At which biaxial strain in the (100) plane does the minimum direct gap of Zn2BrN (Pnma) reach 1.87 eV, within 0.02 eV? We answer this with PBE calculations in Quantum ESPRESSO. Runs are restricted to -2.4, -1.2, 0, +1.2 and +2.4 %, and no other settings can be requested.

At 0 %, the calculation gives 1.98 eV. The result lies above the target. To find the direction, a second run at +2.4 % follows, giving 1.76 eV. A straight line through the two latest runs hits the target near +1.2 %, so the next run is at +1.2 %. It gives 1.87 eV. The result lies within the tolerance, and the search ends after three runs.